Our task is to locate the thickness of a film with (11-20) faces that brings the mean nearest-neighbour distance of V2SiC (R-3m) to 2.111 Å, within 0.003 Å, by means of PBEsol calculations in VASP 6.6.1. The search is restricted to the settings at which runs can be performed, namely 4.3, 5.7, 7.2 and 8.6 Å.

The first run, at 5.7 Å, gives 2.085 Å. This is too low. With a single run the direction is not yet known, so a second run is made at 7.2 Å. It gives 2.099 Å. Since the last step moved toward the target without reaching it, we continue to 8.6 Å, where the result is 2.109 Å. This value is close enough to 2.111 Å, and the search is complete after three runs.